Finding a target mean nearest-neighbour distance among crystals that contain cadmium

Question: which of 8 crystals that contain cadmium reaches a mean nearest-neighbour distance of 2.70 Å, within 0.01 Å? Candidates are taken one by one and calculated with sX-LDA in VASP. The mean atomic mass of each candidate is already known and is listed below.

```
candidate   structure  mean atomic mass (u)
ZnCdSe2            Cm                    84
ZnCd2HgSe4         Cm                   101
CdTe         wurtzite                   120
TlCd2AgSe4      I-42m                   107
HgCdSe2            Cm                   118
InCd2AgSe4      I-42m                    95
CdSnSb2         I-42d                   119
ZnCdSn2Sb4        I-4                   113
```

Earlier results for crystals that contain cadmium show that those with a higher mean atomic mass mostly have a larger mean nearest-neighbour distance. This guides the choice of the next candidate. The first candidate is CdSnSb2, with a mean nearest-neighbour distance of 2.79 Å. That is above the target, so the next candidate has a lower mean atomic mass: TlCd2AgSe4, at 107 u. It gives 2.63 Å. The linear estimate from the last two results is a mean atomic mass of about 112 u. The closest remaining candidate is ZnCdSn2Sb4 (113 u). It gives 2.70 Å. So this crystal meets the target 2.70 Å, and no further candidates need to be checked.